The task: among 11 crystals of two elements, find one with a Young's modulus of 91.7 GPa, within 10.0 GPa. Each candidate takes a SevenNet-l3i5 calculation in SevenNet 0.13.0, run one after another.

Earlier calculations give the mean nearest-neighbour distance of each candidate:

\begin{tabular}{lrr}
\hline
candidate & structure & mean nearest-neighbour distance (Å) \\
\hline
Ti5Se4 & I4/m & 2.58 \\
TiN & rock salt & 2.13 \\
MnNi2 & I4/mmm & 2.43 \\
Fe7Ru & Im-3m & 2.47 \\
Zn13Cr & C2/m & 2.58 \\
WAs2 & I4/mcm & 2.55 \\
Ti2Al3 & R-3m & 2.79 \\
Th3Pb2 & P4/mbm & 3.27 \\
LiPd & R-3m & 2.64 \\
Co4Pd & Cmcm & 2.41 \\
GePb & zinc blende & 2.79 \\
\hline
\end{tabular}

Earlier results show a rule for crystals of two elements: if the mean nearest-neighbour distance is larger, the Young's modulus is mostly lower. The choice follows this rule.

First comes LiPd: 77.2 GPa.

Since the value is too low, the next candidate has a smaller mean nearest-neighbour distance: Ti5Se4 with 2.58 Å, giving 90.0 GPa.

That matches 91.7 GPa closely enough, and we have found our crystal.